The workflow varies the biaxial strain in the (001) plane for BaHf2SnO6 (Pmm2). It stops when the calculated minimum direct gap is within 0.01 eV of 5.16 eV. All runs use GLLB-SC in GPAW. Before these calculations, the structures had been relaxed with r2SCAN. Only the settings -0.8, 0, +0.8 and +1.6 % are available for runs.

The search starts at +0.8 %. The result is 5.07 eV. The target is higher than this result. A second point is needed to find the direction. At 0 %, the value is 5.16 eV. The result is close enough to the target. The search finishes after two runs.